We want the density of states near the Fermi level of Fe2Si (P-3m1) to come to 0.93 states/eV per atom, within 0.02 states/eV per atom, and ask which share of Fe replaced by Co achieves this. The answer comes from PBEsol calculations in VASP 6.6.1. Only the settings 0, 50, 75 and 100 % are open to calculation, and no values in between can be tried.

The first run, at 0 %, gives 0.68 states/eV per atom. Starting at an end of the range gave a value that was too low. That leaves a single direction to search in, and the next choice is 75 %. It yields 0.92 states/eV per atom. This meets the tolerance, and no further runs are needed.